Using PBEsol in GPAW 26.7.0, calculate the formation energy of 12 crystals that contain tellurium one by one until one comes to −0.373 eV/atom within 0.040 eV/atom.

The mean atomic mass of each candidate is already known:

<table>
<tr><th>candidate</th><th>structure</th><th>mean atomic mass (u)</th></tr>
<tr><td>Ta4GaTe4Se4</td><td>F-43m</td><td>124.60</td></tr>
<tr><td>Cd3TeSe2</td><td>P-3m1</td><td>103.80</td></tr>
<tr><td>Zn2Te3O8</td><td>C2/c</td><td>49.35</td></tr>
<tr><td>MgHg5Te3Se3</td><td>P3m1</td><td>137.25</td></tr>
<tr><td>Ge3Bi2Te3Se3</td><td>C2/m</td><td>114.14</td></tr>
<tr><td>TlSbTe2</td><td>R-3m</td><td>145.34</td></tr>
<tr><td>Mg2Cd3Te5</td><td>Imm2</td><td>102.38</td></tr>
<tr><td>LiGaTe2</td><td>R3m</td><td>82.97</td></tr>
<tr><td>Ge5Te4S</td><td>Cm</td><td>90.56</td></tr>
<tr><td>Ti2TeS3</td><td>R-3m</td><td>53.25</td></tr>
<tr><td>Cd3Te2Se</td><td>I-4m2</td><td>111.90</td></tr>
<tr><td>Zn3Te2Se</td><td>C222_1</td><td>88.39</td></tr>
</table>

For crystals that contain tellurium, a higher mean atomic mass has mostly gone with a higher formation energy in earlier results. This guides the choice here.

The first crystal calculated is Ge3Bi2Te3Se3, giving −0.155 eV/atom.

Too high, so next a crystal with a lower mean atomic mass: Mg2Cd3Te5 (mean atomic mass 102.38 u), which gives −0.554 eV/atom.

Linear estimate from the last two results: target near a mean atomic mass of 107.71 u. Closest remaining candidate is Cd3TeSe2 (103.80 u). Result: −0.387 eV/atom.

This crystal meets the target of −0.373 eV/atom. Search ended after three runs.